This search runs through 11 crystals that contain lithium, one calculation at a time, until one has a transverse speed of sound of 2.2 km/s, within 0.1 km/s. All calculations use r2SCAN in the unnamed code. The mean atomic mass of every candidate is already known and is listed in the table below.

```
candidate           mean atomic mass (u)
LiIn2Rh (Heusler)                  84.87
Li5MoAs2N (P4/mmm)                 32.72
Li5HfAs2N (P4/mmm)                 41.89
LiCo2Sn (Heusler)                  60.88
Li5Zr2 (R-3m)                      31.02
Li2Ag2SO (Immm)                    46.28
LiTa2AgO6 (R32)                    57.27
LiMg (CsCl type)                   15.62
Li2In4Bi2Se3S (C2)                 96.67
Li3NbS4 (P-43m)                    30.25
NaLiAl2O4 (C222_1)                 18.49
```

Among crystals that contain lithium, a higher mean atomic mass has mostly gone together with a lower transverse speed of sound in earlier results, and the search makes use of this.

The first candidate is Li5HfAs2N, whose transverse speed of sound comes out at 3.3 km/s. To bring the value down toward the target, we take LiIn2Rh, with a higher mean atomic mass of 84.87 u. Its result is 2.2 km/s. This is close enough to the target of 2.2 km/s, so this crystal is the one the search was looking for, found after two runs.